The aim is to find the biaxial strain in the (010) plane at which Cd3TeSe2 (Cmc2_1) has a mean nearest-neighbour distance of 2.6434 Å, to within 0.0020 Å. The runs use PBEsol in SIESTA. Calculations can be done at -2, -1, 0, +1 and +2 % and at no other setting.

The first run, at +2 %, gives 2.6720 Å. The value so far is too high. Since stretching a crystal usually moves its atoms apart, the next setting to try is 0 %. It gives 2.6519 Å. A linear estimate from the last two points puts the target near -0.8 %. We run the closest available setting, -1 %, and get 2.6435 Å. This meets the target, and we stop.